### Search over biaxial strain in the (111) plane for a chosen density of TaC (rock salt)

The density of TaC (rock salt) was to be brought to 14.795 g/cm³, within 0.040 g/cm³, by choosing the biaxial strain in the (111) plane. Each run used HSE06 in the unnamed code. Runs were possible only at -3.6, -2.4, -1.2 and 0 %.

The search started at -3.6 %, which gave 15.262 g/cm³. The last value came out too high. As stretching a crystal usually lowers its density, the appropriate side was clear, and -1.2 % produced 14.785 g/cm³. Target met at -1.2 %, with 14.785 g/cm³, after two runs. An interpolation between the runs placed an exact value of 14.795 g/cm³ at about -1.25 %.